Target: a Debye temperature of 483 K, within 7 K, among 8 crystals of three elements. Each candidate is calculated in turn with PET-OMat-S in UPET.

From earlier calculations, the mean nearest-neighbour distance of each candidate is:

```
candidate         mean nearest-neighbour distance (Å)
B5Sb3As2 (Imm2)                                  2.15
InAlSb2 (R3m)                                    2.74
Ga5As4P (R3m)                                    2.46
MnNi2Pt (Pmmm)                                   2.58
TaNiSi2 (Pmn2_1)                                 2.46
Ru4Si3Ge (R3)                                    2.40
Ga3BP4 (P-43m)                                   2.17
FeCo3B4 (Pm)                                     1.96
```

Guided by earlier results for crystals of three elements, where a larger mean nearest-neighbour distance mostly came with a lower Debye temperature, the search picks candidates accordingly. Starting with TaNiSi2 gives a Debye temperature of 337 K. Since the result falls short, Ga3BP4 is chosen for its smaller mean nearest-neighbour distance of 2.17 Å. Result: 486 K. The crystal meets the requirement, so no further candidates are checked. Total: two runs.